A search over the biaxial strain in the (001) plane for a desired strain normal to the plane in Si5GeN8 (Pm)

Calculations with PBE in VASP 6.6.1 are used to find the biaxial strain in the (001) plane at which the strain normal to the plane of Si5GeN8 (Pm) matches 1.147 %, with a tolerance of 0.100 %. Runs were possible at -1.5, -0.75, +0.75 and +1.5 % only, and the discussion below is confined to these settings.

A first run is made at +1.5 %, yielding -1.064 %. At +0.75 %, the calculation gives -0.526 %. This setting was selected because the preceding value was too low and because a crystal that is stretched in a plane usually gets thinner across it. From the last two runs, a linear estimate gives about -1.58 %. Of the available settings, -1.5 % lies closest, and it yields 1.085 %. The deviation from the target is within the tolerance. The search is accordingly complete after three runs.